Here we have 10 crystals of space group P-3m1, and we want the one whose maximum zone-centre phonon frequency without LO shift is 367 cm⁻¹, within 7 cm⁻¹. We'll compute maximum zone-centre phonon frequency without LO shift candidate by candidate with PBEsol in GPAW.

For each candidate, the bulk modulus is already known from earlier calculations, as shown in the table.

| candidate | bulk modulus (GPa) |
|---|---|
| Sn3SeS2 | 58.6 |
| CuAuSn2 | 92.9 |
| Pb6SeS5 | 57.7 |
| Ba2CaF6 | 67.4 |
| BaMg2As2 | 48.9 |
| ScIn2N3 | 192.4 |
| Ge3SeS2 | 70.1 |
| In2BiTe3 | 43.4 |
| NbAl5 | 97.4 |
| Pb3SeS2 | 58.0 |

For crystals of space group P-3m1, a higher bulk modulus has mostly gone with a higher maximum zone-centre phonon frequency without LO shift in earlier results, so that's a useful guide here.

We begin with CuAuSn2 and get a maximum zone-centre phonon frequency without LO shift of 213 cm⁻¹. Since the result is below the target, we pick NbAl5 with its higher bulk modulus of 97.4 GPa. That gives 364 cm⁻¹. So this is the crystal we were looking for.